Tuning the minimum direct gap of BaTiO3 (R3m) by strain along [0001] under uniaxial stress

Using SIESTA with PBE, we search for the strain along [0001] under uniaxial stress giving BaTiO3 (R3m) a minimum direct gap of 2.743 eV, within 0.030 eV. Any run has to use one of -3, -1.5, 0, +1.5 and +3 %.

Starting at +1.5 %, the calculation yields 3.210 eV. Too high so far. To find the right direction, a second run at +3 % is made, giving 3.344 eV. A straight line through the last two runs reaches the target at about -3.7 %. The nearest available setting is -3 %, which gives 2.756 eV. That is close enough to the target of 2.743 eV, and the search stops here.